## A search among films with (010) faces for a chosen minimum direct gap

r2SCAN calculations in the unnamed plane-wave code, done one candidate at a time, are used to find which of 12 films with (010) faces has a minimum direct gap within 0.100 eV of 1.535 eV.

The mean nearest-neighbour distance of each candidate is known from earlier calculations and is listed in the table below.

| candidate | crystal structure | film | mean nearest-neighbour distance (Å) |
|---|---|---|---|
| ZnCdO2(010) | Pmn2_1 | 6.1 Å | 1.94 |
| ZnHg2Te3(010) | Imm2 | 20.0 Å | 2.71 |
| AlGaIn2P4(010) | Cm | 10.0 Å | 2.40 |
| NbAlO4(010) | Pbcn | 16.9 Å | 1.85 |
| InCdAgSe3(010) | Cm | 8.5 Å | 2.57 |
| AlGa4InN6(010) | Cm | 9.8 Å | 1.90 |
| MgZn2O3(010) | Imm2 | 19.6 Å | 1.94 |
| GaAlP2(010) | Pmc2_1 | 13.3 Å | 2.33 |
| InBiS2(010) | P2_1/m | 11.1 Å | 2.57 |
| BaTiAg2S4(010) | I222 | 7.0 Å | 2.43 |
| AlGa3PN3(010) | Cm | 5.0 Å | 1.93 |
| LuTaO4(010) | Pc | 10.1 Å | 1.97 |

For films with (010) faces, earlier results suggest that the minimum direct gap is mostly smaller where the mean nearest-neighbour distance is larger. We use this as a guide.

Starting with InBiS2(010), we obtain 0.843 eV. Since the result is below the target, the next candidate should have a smaller mean nearest-neighbour distance. We choose AlGaIn2P4(010) (2.40 Å), which gives 1.730 eV. From a straight line through the two most recent results, the target corresponds to a mean nearest-neighbour distance of about 2.44 Å. The closest remaining crystal is BaTiAg2S4(010) (2.43 Å), with a result of 1.515 eV. This crystal therefore meets the target of 1.535 eV, and the search is complete.